We are looking for a crystal among 12 crystals of four elements whose formation energy is -0.35 eV/atom, give or take 0.07 eV/atom. Each candidate is calculated separately with PBEsol in the unnamed code. The table below lists the volume per atom of each candidate, taken from earlier calculations.

\begin{tabular}{lrr}
\hline
candidate & structure & volume per atom (Å³) \\
\hline
In4TeSeC2 & R3m & 23.191 \\
Cd2PbTe2Se & Cm & 34.215 \\
Ti2Mo2CN & I-4m2 & 12.371 \\
Ti4Al3CoCu8 & P4/mmm & 13.114 \\
Zn2CdSe2S & P3m1 & 23.104 \\
ZrTiCo2Bi2 & P-4m2 & 18.471 \\
Ti2NbVGe8 & C222 & 15.262 \\
Co3RuSi3Ge & R3 & 11.548 \\
KLi2AsO4 & I-42m & 12.353 \\
In2Co3Pd3Sb2 & Pmm2 & 16.819 \\
Zn2CdHgSe4 & Pm & 25.295 \\
Li4TiCO6 & C2 & 9.883 \\
\hline
\end{tabular}

We can use a trend from earlier results here. For crystals of four elements, those with a larger volume per atom mostly also have a higher formation energy.

We start with KLi2AsO4, which gives -1.87 eV/atom.

To bring the result up, we choose Zn2CdHgSe4, whose volume per atom of 25.295 Å³ is larger. Its result is -0.50 eV/atom.

That is too low, so we move to a crystal with a larger volume per atom: Cd2PbTe2Se, at 34.215 Å³. It gives -0.34 eV/atom.

With this result, the crystal we were after has been found.